## Which of the crystals that contain barium has the wanted bulk modulus

Which of 10 crystals that contain barium has a bulk modulus of 74.15 GPa, within 5.00 GPa? We calculate the bulk modulus for one candidate at a time, using MACE-MPA-0 in MACE 0.3.16. The formation energy of each candidate has been calculated before. These results are collected below.

```
candidate              formation energy (eV/atom)
BaGeO3 (P6_3mc)                             -2.31
BaTi2SnO6 (Pmm2)                            -2.86
BaSrZrTiO6 (Pmm2)                           -3.31
BaHfAg2O4 (C2/m)                            -2.14
Ba2Cu2O3 (C2/m)                             -1.77
Ba3Ca3Hg4 (Amm2)                            -0.43
BaSrTiRuO6 (P4_2/mmc)                       -2.58
Ba2AlSbO6 (P4/mmm)                          -2.52
BaGe2PbO6 (Fm-3m)                           -1.83
Ba2SrHf3O9 (Pmm2)                           -3.53
```

Earlier results for crystals that contain barium show that those with a higher formation energy mostly have a lower bulk modulus. We use this to guide the choice.

The first candidate is Ba2Cu2O3, which gives 46.35 GPa. Too low. To bring the value up, we move to a lower formation energy. The next candidate is BaGeO3 with -2.31 eV/atom, and it gives 49.84 GPa. The result falls short of the target. So we look for a lower formation energy and take BaTi2SnO6, with -2.86 eV/atom. Its result is 55.14 GPa. The value is below the target. We therefore choose BaSrZrTiO6, which has a lower formation energy of -3.31 eV/atom, and obtain 125.84 GPa. In all, four runs were made, and none produced the crystal we were after. The rule that steered the search, read together with these results, places the wanted formation energy between -3.31 eV/atom and -2.86 eV/atom. No untried candidate has a value there. The closest was BaTi2SnO6, at 55.14 GPa.